The biaxial strain in the (100) plane at which the strain normal to the plane of GaInSbAs (Pmm2) reaches 1.5 %, within 0.2 %, is sought by calculations with PBEsol in ABINIT. Calculations are available for -2.4, -1.2, +1.2 and +2.4 % only.

The search is started at −1.2 %, which gives 0.8 %.

So far the value is too low. −2.4 % is tried next, since a crystal that is stretched in a plane usually gets thinner across it. It gives 2.0 %. No available setting gives a value within the tolerance. The target of 1.5 % lies between the results for −2.4 % and −1.2 %, which are neighbours. Of these, −2.4 % is closer, at 2.0 %, and a linear estimate places the target at about −1.9 %.